At which biaxial strain in the (11-20) plane does the density of GeSnTe2 (R-3m) reach 6.06 g/cm³, within 0.02 g/cm³? This is answered with MACE-MPA-0 calculations in MACE. Possible runs are restricted to the settings -2, -1, 0, +1 and +2 %.

We start at 0 % and obtain 6.23 g/cm³. The value so far is too high. Since stretching a crystal usually lowers its density, the next setting should lie on the side that corrects this, so the next run uses +1 %. It gives 6.15 g/cm³. The linear estimate from the last two runs is about +2.1 %. The nearest setting that can be used is +2 %. It gives 6.07 g/cm³. This is within the tolerance, so the search stops here.